Finding the biaxial strain in the (11-20) plane at which Al2Ga3InN6 (R3) reaches a set band gap

For Al2Ga3InN6 (R3), find the biaxial strain in the (11-20) plane at which the band gap comes to 2.558 eV within 0.007 eV. Each run is a calculation with r2SCAN in VASP 6.6.1. Results can be obtained for -3, -2, -1 and 0 %, and for no other settings.

Run one is made at 0 % and gives 2.452 eV. Result of the first run: too low, at an extreme setting. That leaves the settings on one side only. Next: −1 %, which gives 2.510 eV. By a linear estimate from the last two runs, the target lies near −1.8 %. The closest setting available, −2 %, gives 2.560 eV. The search therefore ends here, after three runs, with a result close enough to 2.558 eV.